### Screening crystals of space group P1 by band gap

To find a crystal with a band gap of 1.56 eV (within 0.10 eV) among 11 crystals of space group P1, I ran PBE calculations in the unnamed code, one candidate after another. Here are the candidates with their mean atomic mass, which we already know:

```
candidate        mean atomic mass (u)
Zn5Be2CdHg4Te12                   116
Bi2Te2O3                          103
HBr                                40
H4C6NClO2                          11
NiPdPt2Os8                        173
HfIn4SiO6                          63
AlGa3O6                            33
Cu5Au2Ir3                         129
AlNi                               43
Al4W5Mo7                          106
GaCu6Si                            60
```

Earlier results for crystals of space group P1 show that those with a higher mean atomic mass mostly have a smaller band gap, and I used that to guide the choice. I started with AlGa3O6, which came out at 2.44 eV. Since the result is above the target, I picked HfIn4SiO6, whose mean atomic mass is higher, at 63 u. It came out at 0.89 eV. Drawing a straight line through the two latest results gives about 50 u for the mean atomic mass. AlNi, at 43 u, is the nearest of the remaining crystals, and its result was 0.00 eV. The value for AlNi moved away from the target rather than towards it, a sign that the mean atomic mass alone doesn't decide things. Being below the target, this pointed towards a lower mean atomic mass, so I took HBr next, with a mean atomic mass of 40 u, and got 1.55 eV. This crystal fits the target, so no further candidates needed checking.